### The volume per atom that brings Au (diamond) to a chosen pressure

At what volume per atom does the pressure of Au (diamond) reach 0.0 GPa, within 0.2 GPa? Calculations with revPBE in the unnamed plane-wave code answer the question. Runs were possible at a fixed set of values, namely 29.048, 30.258, 31.469 and 32.679 Å³.

At 29.048 Å³, the first calculation yields 2.1 GPa. So far the value is too high. Physics tells us that a smaller volume means a higher pressure. That points the search toward 31.469 Å³. The run there gives -1.5 GPa. By a linear estimate, the target lies near 30.5 Å³. The next run uses the closest setting, 30.258 Å³. It returns 0.0 GPa. It lies within the tolerance of the target. No further run is needed.